## Number of layers required for a given ionisation energy in MoSeS (Pnma)

The aim is the number of layers giving MoSeS (Pnma) an ionisation energy of 5.35 eV, within 0.01 eV, found by LDA calculations in VASP 6.6.1. Structures had previously been relaxed with r2SCAN+D3(BJ). Values exist only at 1, 2, 3 and 4 layers, with no intermediate settings.

Run one, at 3 layers, gives 5.38 eV. This is too high, and the direction is not yet known, so a second run is made at 2 layers, giving 5.48 eV. Since the value moved away from the target, 4 layers, on the opposite side, is tried: 5.35 eV. As this lies within the tolerance, no further runs are needed. The search took three runs.